Searching crystals that contain antimony for a given linear thermal expansion coefficient at 300 K

The question addressed here is which of 16 crystals that contain antimony reaches a linear thermal expansion coefficient at 300 K of 8.09 ×10⁻⁶/K, allowing a deviation of 0.30 ×10⁻⁶/K. Candidates were calculated singly with PET-OMAD-S in UPET.

Earlier calculations provide the formation energy for every candidate, as given in the following table.

| candidate | structure | formation energy (eV/atom) |
|---|---|---|
| La4SbP3 | Pm-3m | -1.2574 |
| AlGa2Sb3 | P3m1 | -0.1183 |
| YPtSb | half-Heusler | -1.2344 |
| In4SbAs3 | P-43m | -0.1525 |
| PtSb2 | Pa-3 | -0.4863 |
| B6Sb5As | Cm | 0.3161 |
| In4SbAs3 | P3m1 | -0.1482 |
| GaB2SbAs2 | I-4m2 | 0.1298 |
| Al2InSbAs2 | I-4m2 | -0.2322 |
| In2SbP | P3m1 | -0.0826 |
| AlGa2SbAs2 | I-4m2 | -0.2655 |
| Ga3InSb4 | P-43m | -0.1012 |
| Ga3SbAs2 | I-4m2 | -0.2294 |
| Ca2Sb | I4/mmm | -0.9184 |
| Ca3SbN | Pm-3m | -1.1935 |
| InAlSb2 | R3m | -0.0835 |

The selection is guided by earlier results for crystals that contain antimony: in these, a higher formation energy mostly goes with a smaller linear thermal expansion coefficient at 300 K.

A first calculation on YPtSb yields 9.22 ×10⁻⁶/K. The value lies above the target. Ca3SbN, whose formation energy is higher at -1.1935 eV/atom, is therefore calculated next and gives 12.71 ×10⁻⁶/K. The result for Ca3SbN does not follow the expected trend and moves away from the target. The formation energy is therefore only a partial guide, and further candidates are considered. To lower the result, a candidate with a higher formation energy is needed. PtSb2, at -0.4863 eV/atom, gives 7.93 ×10⁻⁶/K. The search ends with PtSb2, whose value of 7.93 ×10⁻⁶/K meets the target. In total, three runs were needed.